Tuning the mean nearest-neighbour distance of Si3Ge4Sn3 (Cm) through the biaxial strain in the (100) plane

For Si3Ge4Sn3 (Cm), the biaxial strain in the (100) plane is varied until the mean nearest-neighbour distance reaches 2.516 Å within 0.002 Å, with each run calculated by PET-MAD-S 1.6 in UPET. At settings other than -1.6, -0.8, 0, +0.8 and +1.6 %, no runs could be done.

A first run at 0 % results in 2.500 Å.

Up to this point the value was too low. It is known that stretching a crystal usually moves its atoms apart, so the search moved to +1.6 % and obtained 2.515 Å.

This meets the target within the tolerance, which ended the search.